The task is to find one of 14 films with (100) faces whose work function is 4.93 eV, within 0.04 eV. The work function is obtained from calculations with PBEsol in VASP, made for a single candidate at a time.

The table below gives the mean nearest-neighbour distance of every candidate, taken from earlier calculations.

\begin{tabular}{lrrr}
\hline
candidate & crystal structure & film & mean nearest-neighbour distance (Å) \\
\hline
Sc3In2N5(100) & C2/m & 18.4 Å & 2.1912 \\
Al5Ni(100) & C2/m & 20.0 Å & 2.5927 \\
CoNi2Si6(100) & I4/mmm & 7.6 Å & 2.3028 \\
Sn5Se2O8(100) & – & 12 Å, Se at the surface & 2.1265 \\
Au2SnTe3(100) & Imm2 & 4.6 Å & 2.6569 \\
CoCu(100) & C2/m & 8.1 Å & 2.3941 \\
Al3GaNi2(100) & – & 13 Å, Ga at the surface & 2.4832 \\
LiFeAs(100) & P4/nmm & 5.6 Å & 2.3912 \\
TiNiSiGe(100) & Pmn2\_1 & 5.8 Å & 2.4210 \\
BaFe2AsP(100) & I4mm & 3.8 Å & 2.4196 \\
Ni2Cu5(100) & C2/m & 12.4 Å & 2.4524 \\
TaSiAs(100) & P4/nmm & 3.5 Å & 2.4671 \\
TiAl(100) & P4/nmm & 8.4 Å & 2.6656 \\
Ta2WMo2(100) & C2/m & 19.4 Å & 2.6715 \\
\hline
\end{tabular}

Earlier results for films with (100) faces show that those with a larger mean nearest-neighbour distance mostly have a smaller work function. This guides the choice among the candidates.

1. For the first candidate, Sc3In2N5(100), the work function is found to be 5.11 eV.
2. The value is above the target, and the next candidate is therefore CoNi2Si6(100), whose mean nearest-neighbour distance of 2.3028 Å is larger. Its result is 4.95 eV.

This meets the target 4.93 eV within the tolerance, and the search among the crystals concludes after two runs.